For ZnSe (zinc blende), the maximum zone-centre vibration frequency should be 365.7 cm⁻¹, within 50.0 cm⁻¹. Which share of Zn replaced by Be gives this? PBEsol calculations in GPAW are used to find out. The choice of setting is limited to 0, 25, 50, 75 and 100 %.

First run: 25 %. Result: 463.9 cm⁻¹.

This is above the target. With only one run, the direction is unclear. So we also run at 0 %. The result is 216.1 cm⁻¹. The target 365.7 cm⁻¹ lies between the results for 0 % and 25 %. Neither result is within the tolerance. The closest is 25 %, with 463.9 cm⁻¹. A straight line between the two results reaches the target at about 15 %.